## Search among crystals that contain copper for a target density

Among 11 crystals that contain copper, one with a density of 5.146 g/cm³ ± 0.200 g/cm³ is to be found. PBE calculations in VASP 6.6.1 are made for one candidate at a time. The table below gives the known mean atomic mass of every candidate.

```
candidate    structure  mean atomic mass (u)
Cu3Pt       Cu3Au type                  96.4
MgCu5O6             Cm                  36.5
In2CuAgS4          I-4                  66.2
EuCuO2            R-3m                  61.9
AlNiCuW           P4mm                  83.3
FeNi4Cu2Pt        P4mm                  76.6
CuInS2            C2/m                  60.6
InCu2BiSb2         R3m                 115.7
AlCuW2O8            P2                  48.9
Nb4Co7Cu          P2/m                  70.6
AlGaCu2O4        P-6m2                  36.0
```

Among crystals that contain copper, a higher mean atomic mass has mostly been found together with a higher density in earlier results. The choice of the next candidate was guided by this.

For CuInS2, the first candidate, a density of 5.506 g/cm³ is calculated.

Too high a value is found, so the search moves to a lower mean atomic mass. For MgCu5O6, with 36.5 u, 5.148 g/cm³ is obtained.

Since the result lies within the tolerance of the target, the search among the crystals is ended here, after two runs.